**Which of the crystals that contain arsenic has the band gap we want?**

Our task is to find, among 15 crystals that contain arsenic, a crystal whose band gap is 0.45 eV, within 0.07 eV. We use r2SCAN in VASP and calculate one candidate after another. A different method, PBE, was used earlier to relax the crystal structures.

Before we start, the table shows the known mean atomic mass of every candidate.

| candidate | mean atomic mass (u) |
|---|---|
| Al3AsP2 (Imm2) | 36.3 |
| AlGaAsN (R3m) | 46.4 |
| TaAsP (P4/mmm) | 95.6 |
| KAs4BrO6 (P6/mmm) | 42.9 |
| AlGa3Bi2As2 (Cm) | 100.5 |
| Al4SbAsP2 (Pmm2) | 45.8 |
| GaIn3As2N2 (R3m) | 74.0 |
| AlIn5As4P2 (Pm) | 80.2 |
| Li2Ag2Sn2Sb3As (Fmm2) | 90.7 |
| MgRuAs2 (R3m) | 68.8 |
| Al5SbAs3P3 (Cm) | 47.9 |
| Cr2PbAs2H2O10 (C2/m) | 36.6 |
| Al3Sb2As (P3m1) | 66.6 |
| AlInAs2N4 (P3m1) | 43.5 |
| Cu6Hg3As4S12 (R3) | 66.7 |

We can use a trend seen in earlier results for crystals that contain arsenic. Those with a higher mean atomic mass mostly have a smaller band gap, which tells us where to look.

First we calculate Al3Sb2As and get a band gap of 0.74 eV.

That is too high, so next we try a crystal with a higher mean atomic mass: GaIn3As2N2, whose mean atomic mass is 74.0 u. It gives 0.00 eV.

The linear estimate from the last two results is a mean atomic mass of about 69.5 u. Among those left, MgRuAs2 is nearest at 68.8 u, and its result is 0.00 eV.

The value is below the target. We move to a lower mean atomic mass and pick Cu6Hg3As4S12, with 66.7 u, which gives 0.45 eV.

So this is the crystal we were looking for, and the search stops here after four runs.